The aim here is to find the biaxial strain in the (001) plane at which NbW3Se6S2 (Cm) has a density of 8.49 g/cm³, to within 0.02 g/cm³, using PBE+D3(BJ) in the unnamed code. We can run calculations at -0.8, 0, +0.8 and +1.6 %, and at no other settings.

The search begins at 0 %, with a result of 8.39 g/cm³. So far the value is too low. Since stretching a crystal usually lowers its density, the next run moves to the side that this points to, with -0.8 %, and gives 8.50 g/cm³. This is close enough to the target of 8.49 g/cm³, within the tolerance, and the search ends after two runs.